This entry searches 15 crystals that contain oxygen for a band gap of 3.8 eV. A deviation of 0.2 eV is accepted. Each candidate is calculated in turn with HSE06 in VASP. The structures used here come from an earlier relaxation with PBE. The candidates and their known mean atomic masses are listed below.

| candidate | structure | mean atomic mass (u) |
|---|---|---|
| ScAlO3 | R32 | 23.99 |
| GeSnO4 | I-4m2 | 42.56 |
| TiGe2O6 | C2 | 32.12 |
| TaAlO4 | I-4m2 | 45.32 |
| ZrSiO4 | F-43m | 30.55 |
| CaSc2SnO6 | R3 | 34.47 |
| AlAsO4 | P3_221 | 27.65 |
| RbKSn2O3 | R-3m | 58.57 |
| CaMgO2 | P4/mmm | 24.10 |
| YNbO4 | Cmmm | 40.97 |
| Ca2TiSnO6 | Amm2 | 34.27 |
| Li6CdO4 | P4_2/nmc | 19.82 |
| LiRhO2 | R-3m | 35.46 |
| Sr2In2O5 | Ima2 | 53.88 |
| ScInSi2O7 | C2 | 29.81 |

The choice of candidate follows a rule for crystals that contain oxygen. In earlier results, a higher mean atomic mass mostly came with a smaller band gap. The search starts with CaSc2SnO6. The result is 5.0 eV. The target is lower. Hence GeSnO4 is tried, whose mean atomic mass is higher at 42.56 u. Its value is 2.7 eV. The linear estimate from the last two results is a mean atomic mass of roughly 38.69 u. YNbO4, with 40.97 u, is the closest of those left, and its result is 3.7 eV. The candidate YNbO4 meets the target with 3.7 eV. The search took three runs.